Target: a mean nearest-neighbour distance of 2.525 Å for Fe4Ni7Pt5 (P-4m2), within 0.002 Å. Setting: shear strain between [100] and [001]. Method: EAM in LAMMPS. For this, the options are 0, +1.5, +3 and +4.5 %, with nothing outside that list.

At 0 %, the first result is 2.540 Å.
Run one used an extreme setting, and its value was too high. That leaves settings on one side only, and +1.5 % comes next, giving 2.525 Å.
This result is within tolerance, and the search is done.